**Screening crystals that contain oxygen for a target band gap**

Out of 11 crystals that contain oxygen, I wanted one whose band gap came to 1.7 eV within 0.2 eV. I ran r2SCAN calculations in the unnamed code, one candidate after another. I started from the formation energy values that earlier calculations had produced for the candidates:

<table>
<tr><th>candidate</th><th>structure</th><th>formation energy (eV/atom)</th></tr>
<tr><td>AlGaCu2O4</td><td>P-3m1</td><td>-1.890</td></tr>
<tr><td>IrWO4</td><td>I4_1md</td><td>-1.522</td></tr>
<tr><td>Sc6TeO12</td><td>R-3</td><td>-3.342</td></tr>
<tr><td>MgZnO2</td><td>C2/c</td><td>-2.255</td></tr>
<tr><td>LaVO4</td><td>I4_1/amd</td><td>-3.288</td></tr>
<tr><td>BaLaTi2O6</td><td>Fm-3m</td><td>-3.474</td></tr>
<tr><td>CrWSbO</td><td>P4/nmm</td><td>-0.682</td></tr>
<tr><td>Mg2VO3</td><td>C2/m</td><td>-2.720</td></tr>
<tr><td>NaLaZr2O6</td><td>Amm2</td><td>-3.431</td></tr>
<tr><td>SrCaTiPtO6</td><td>I-4</td><td>-2.576</td></tr>
<tr><td>Ti4C3O</td><td>R-3m</td><td>-1.522</td></tr>
</table>

For crystals that contain oxygen, a higher formation energy had mostly gone with a smaller band gap in earlier results. I chose candidates with that in mind.

The first candidate was IrWO4, and its band gap came out as 0.0 eV. Since the value was too low, I went for SrCaTiPtO6, with a lower formation energy of -2.576 eV/atom. It came out at 1.3 eV. From a linear estimate based on the last two results, the target corresponded to a formation energy of roughly -2.900 eV/atom. The closest remaining candidate was Mg2VO3, at -2.720 eV/atom, which gave 1.6 eV. Since that was close enough to 1.7 eV, this crystal was the one sought.